# Which of the crystals of space group Cmmm has the wanted maximum zone-centre phonon frequency without LO shift

We want to find, among 15 crystals of space group Cmmm, a crystal whose maximum zone-centre phonon frequency without LO shift is 942 cm⁻¹, allowing 30 cm⁻¹. The maximum zone-centre phonon frequency without LO shift is calculated for one candidate after another with r2SCAN in the unnamed plane-wave code. Earlier calculations give the volume per atom of each candidate, as listed below.

| candidate | volume per atom (Å³) |
|---|---|
| Ti3NbN4 | 9.8 |
| TaWSi4 | 13.9 |
| MgZnO2 | 12.3 |
| ZrTaCo4Si4 | 12.8 |
| GaIn3 | 24.3 |
| VWSi4 | 13.0 |
| VW3 | 15.3 |
| HfSi | 17.5 |
| HfGeO4 | 11.0 |
| TaIrO4 | 11.3 |
| ThMoB4 | 11.4 |
| TiSiO4 | 9.1 |
| SrZn2O3 | 13.9 |
| Si3SnO8 | 8.8 |
| GaIn3Se4 | 24.4 |

Earlier results for crystals of space group Cmmm show that those with a larger volume per atom mostly have a lower maximum zone-centre phonon frequency without LO shift, and this guides the choice.

1. The search begins with VWSi4, whose maximum zone-centre phonon frequency without LO shift turns out to be 440 cm⁻¹.
2. That is too low, so we turn to a crystal with a smaller volume per atom: Si3SnO8, whose volume per atom is 8.8 Å³. It gives 923 cm⁻¹.

That matches the target of 942 cm⁻¹, so this crystal is the one sought.